# Finding the share of Si replaced by Ga that gives Si6GeC5 (Cm) a wanted lattice parameter c

Here we search for the share of Si replaced by Ga that gives Si6GeC5 (Cm) a lattice parameter c of 9.55 Å, within 0.01 Å, using PBE in the unnamed code. Keep in mind that runs can be done at 0, 5.56, 8.33 and 16.67 % and nowhere in between.

At 8.33 %, the first result is 9.66 Å.

Too high. To learn which way to move, we run a second time at 0 % and get 9.55 Å.

9.55 Å at 0 % meets the target. In total we needed two runs.